# Screening crystals that contain molybdenum by formation energy

I looked for one of 9 crystals that contain molybdenum with a formation energy of -0.241 eV/atom within 0.020 eV/atom, calculating the candidates one by one with MACE-MPA-0 in MACE 0.3.16.

Earlier calculations already give us the mean nearest-neighbour distance for every candidate, listed here:

| candidate | mean nearest-neighbour distance (Å) |
|---|---|
| HfTa2Mo2C5 (C2/m) | 2.196 |
| TaMoSi2Ge2 (Amm2) | 2.665 |
| CrW3Mo2N6 (C2/m) | 2.132 |
| CoMoGe (P-62m) | 2.430 |
| TaMoC2 (R-3m) | 2.215 |
| MoSi (Cmmm) | 2.481 |
| Ti2Mo2CN3 (Imm2) | 2.145 |
| AlNi2Mo (Heusler) | 2.559 |
| HfWMo2N4 (P3m1) | 2.199 |

For crystals that contain molybdenum, previous results suggest that where the mean nearest-neighbour distance is larger, the formation energy is mostly higher too. I let that guide the search.

First up was MoSi, at -0.066 eV/atom. Being above the target, this pointed towards a smaller mean nearest-neighbour distance, so I took CoMoGe next, with a mean nearest-neighbour distance of 2.430 Å, and got -0.143 eV/atom. With the result too high, I turned to TaMoC2, which has a smaller mean nearest-neighbour distance (2.215 Å), and obtained -0.253 eV/atom. This crystal fits the target, so no further candidates needed checking.